For Cd2TeSe (R3m), the question is which biaxial strain in the (0001) plane gives an in-plane stress of 0.905 GPa within 0.200 GPa. Each run is a PBE calculation in SIESTA. The answer is limited to the computed settings, which are -3, -1.5, +1.5 and +3 %.

The first run, at +3 %, gives 1.843 GPa. The current result is too high, and more stretching needs more tensile stress. The search therefore moves to -1.5 %. This gives -1.050 GPa. A straight line through the last two runs reaches the target at about +1.5 %. The nearest available setting, +1.5 %, gives 0.951 GPa. The setting +1.5 % meets the target, giving 0.951 GPa.